**Locating a wanted effective electron mass among crystals that contain gallium**

I ask which of 10 crystals that contain gallium has an effective electron mass of 0.11 mₑ, within 0.01 mₑ, and calculate the effective electron mass for one candidate at a time with PBE+D3(BJ) in GPAW. The structures used here had been relaxed beforehand with PBEsol, not with the method of the calculations themselves. I list the minimum direct gap of each candidate as found in earlier calculations.

```
candidate  structure  minimum direct gap (eV)
AlGaInP3        P3m1                      1.2
AlGaO3            Cm                      3.4
AlGa2InS6         R3                      1.2
GaN         wurtzite                      2.1
Ga2HgS4          I-4                      1.8
AlGa2As2P       P3m1                      1.1
Ga2InAsP2       Imm2                      0.8
Ga2HgSe4         I-4                      1.1
Zn2GaCuS4      I-42m                      1.4
GaIn3P4         Pmm2                      0.8
```

The choice is guided by a trend seen earlier for crystals that contain gallium. Where the minimum direct gap is larger, the effective electron mass is mostly larger as well.

The first candidate is AlGaInP3, and its effective electron mass comes out as 0.13 mₑ. To bring the value down I take Ga2HgSe4, whose minimum direct gap of 1.1 eV is smaller. It yields 0.11 mₑ. The search is complete after two runs, since this is the crystal sought.